Question: at which share of As replaced by P does ThAsTe (P4/nmm) reach a volume per atom of 26.672 Å³, to within 0.060 Å³? The answer comes from SevenNet-l3i5 calculations run in SevenNet. Runs exist for 0, 25, 50, 75 and 100 % and for no other settings.

A first calculation at 50 % comes out at 27.027 Å³. That is too high, and one run doesn't show which way to go, so a second run follows at 75 %. It gives 26.694 Å³. That is within the tolerance, so the search stops here.